To locate the strain along [010] under uniaxial stress that brings the density of ZrHf3N4 (C2/m) to 12.15 g/cm³ (tolerance 0.02 g/cm³), we carried out a series of r2SCAN calculations with VASP. Calculations are available only at the following settings: -3, -1.5, 0, +1.5 and +3 %.

The first setting, 0 %, gives a value of 12.18 g/cm³. It is known that stretching a crystal usually lowers its density. As the value so far was too high, the search moved to +1.5 %, where the result was 12.10 g/cm³. Although the target of 12.15 g/cm³ is bracketed by the results at the adjacent settings 0 % and +1.5 %, neither result lies within the tolerance. Of the two, 0 % comes closest, giving 12.18 g/cm³. Interpolating linearly between them places the target near +0.6 %.